### A target formation energy among crystals of space group R3

Task: among 10 crystals of space group R3, find one whose formation energy is -1.567 eV/atom, within 0.070 eV/atom. The formation energy comes from PBE calculations in VASP 6.6.1, done one at a time. The table below gives the mean nearest-neighbour distance of every candidate, taken from earlier calculations.

```
candidate   mean nearest-neighbour distance (Å)
Zn2CdO3                                    2.03
Sc2AlN3                                    2.00
TiMn3O6                                    1.94
AlFeBi2O6                                  2.01
RbLiNb2O6                                  2.00
Ni3IrSi4                                   2.39
Co3PdSi3Ge                                 2.36
CoNi2TeO6                                  2.01
LuIn3O6                                    2.16
CoNi3Sn4                                   2.65
```

The search relies on a trend seen in earlier results for crystals of space group R3. Those with a larger mean nearest-neighbour distance mostly have a higher formation energy.

The first candidate is Co3PdSi3Ge. Its formation energy comes out as -0.400 eV/atom. The value lies above the target, so the next candidate needs a smaller mean nearest-neighbour distance. Zn2CdO3, with 2.03 Å, gives -1.265 eV/atom. Too high. The search moves to a smaller mean nearest-neighbour distance and takes TiMn3O6 (1.94 Å). Its result is -2.051 eV/atom. Too low. The search moves to a larger mean nearest-neighbour distance and takes AlFeBi2O6 (2.01 Å). Its result is -1.627 eV/atom. This is the crystal the search was aiming for.